We look for the crystal among 13 crystals that contain nitrogen whose mean nearest-neighbour distance is 1.603 Å, within 0.010 Å, and calculate the mean nearest-neighbour distance of one candidate at a time with OFR2 in VASP.

The known mean atomic mass of the candidates is collected in the following table.

| candidate | mean atomic mass (u) |
|---|---|
| Nb4C3N (Fmm2) | 52.7 |
| MgVN2 (P6_3/mmc) | 25.8 |
| Nb5C2N3 (P-6m2) | 53.1 |
| MoN (WC type) | 55.0 |
| HfTi2VN4 (Pmm2) | 47.6 |
| Mn2N (P-31m) | 41.3 |
| Hf2NbN (Cmmm) | 116.0 |
| ZrHf2TiN2 (Amm2) | 87.3 |
| Ga3BP2N2 (P-4m2) | 38.7 |
| ScB3N4 (Amm2) | 16.7 |
| TiN (WC type) | 30.9 |
| Ti3VN4 (Pm-3m) | 31.3 |
| Hf2TaN (Cmmm) | 138.0 |

The search draws on a trend among crystals that contain nitrogen: in earlier results, those with a higher mean atomic mass mostly show a larger mean nearest-neighbour distance. First in line is Mn2N, with a calculated mean nearest-neighbour distance of 1.938 Å. To bring the result down, the next candidate is ScB3N4, whose mean atomic mass of 16.7 u is lower. It gives 1.597 Å. The result for ScB3N4, 1.597 Å, meets the target, so the search stops after two runs.